PtW3 (Pm-3n): setting the mean nearest-neighbour distance with the biaxial strain in the (001) plane

The question here is at which biaxial strain in the (001) plane the mean nearest-neighbour distance of PtW3 (Pm-3n) reaches 2.557 Å, within 0.001 Å. We answer it with TM calculations in VASP 6.6.1. The available settings are limited to -1, 0, +1 and +2 %.

The first calculation is done at 0 %. It comes out at 2.575 Å.

Our current value is too high, and stretching a crystal usually moves its atoms apart. The search therefore moves to −1 %, which gives 2.557 Å. The result falls within the tolerance, so the search is finished after two runs.